**Tuning the lattice parameter c of SiGe (wurtzite) by share of Si replaced by Ga**

Using PBEsol in GPAW 26.7.0, we look for the share of Si replaced by Ga at which the lattice parameter c of SiGe (wurtzite) comes to 6.4961 Å, with a tolerance of 0.0080 Å. We can only run the calculations at 0, 5.56, 12.5 and 25 %.

The first run, at 5.56 %, gives 6.4648 Å. We are below the target but cannot yet tell which way to go, so we run at 0 % as well. This gives 6.4605 Å. Since the last step moves the result away from the target, we turn around and run at 12.5 %. It yields 6.4974 Å. The result falls within the tolerance, so no further run is needed.